The question here is which of 11 films that contain barium has a minimum direct gap of 3.25 eV, within 0.09 eV. I calculated the minimum direct gap for one candidate at a time with HSE06 in the unnamed plane-wave code. Earlier calculations give the mean nearest-neighbour distance for every candidate, as shown below.

\begin{tabular}{lrrr}
\hline
candidate & crystal structure & film & mean nearest-neighbour distance (Å) \\
\hline
Ba2ZrO4(100) & I4/mmm & 6.3 Å & 2.228 \\
Ba2SrS3(100) & Immm & 11.0 Å & 3.007 \\
Ba4P2O(110) & Cmce & 16.2 Å & 2.810 \\
BaMg2As2(11-20) & P-3m1 & 13.4 Å & 2.777 \\
Ba3MoO6(010) & C2/m & 6.0 Å & 2.099 \\
BaNiF6(11-20) & R-3m & 11.0 Å & 1.894 \\
Ba2Sn3O8(110) & C2/m & 17.1 Å & 2.117 \\
Ba2ZnAsN(010) & P2\_1/m & 6.2 Å & 2.234 \\
Ba2Cu2O3(100) & C2/m & 6.5 Å & 1.975 \\
Ba2MgAs2(100) & Cmc2\_1 & 4.5 Å & 2.798 \\
Ba2HfSe4(100) & I4/mmm & 12.8 Å & 2.778 \\
\hline
\end{tabular}

Earlier results for films that contain barium show that those with a larger mean nearest-neighbour distance mostly have a smaller minimum direct gap, and I used this to guide the choice. I began with Ba2ZnAsN(010), which gave 0.85 eV. To bring the value up, I chose BaNiF6(11-20), whose mean nearest-neighbour distance is smaller at 1.894 Å. Its result was 3.87 eV. From the last two results, a linear estimate pointed to a mean nearest-neighbour distance of about 1.964 Å. Among the remaining candidates, Ba2Cu2O3(100) was closest, with 1.975 Å, and its result was 3.25 eV. That places the crystal within the tolerance, and the search among the candidates ended there.